Search over strain along [001] under uniaxial stress for the uniaxial stress of K2O (antifluorite)

Goal: find the strain along [001] under uniaxial stress at which K2O (antifluorite) has a uniaxial stress of -1.05 GPa, within 0.10 GPa. We use PBEsol calculations in VASP. Values are available at -1.6, -0.8, +0.8 and +1.6 %. Other settings have no entries.

At +1.6 %, the first run gives 1.00 GPa.

Because more stretching needs more tensile stress, a value that is too high calls for a move to -0.8 %. The run with -0.8 % gives -0.51 GPa.

Drawing a straight line through the last two results puts the target near -1.66 %. The closest setting we can use is -1.6 %. The result is -1.03 GPa.

This matches the target of -1.05 GPa within the tolerance. The search stops after three runs.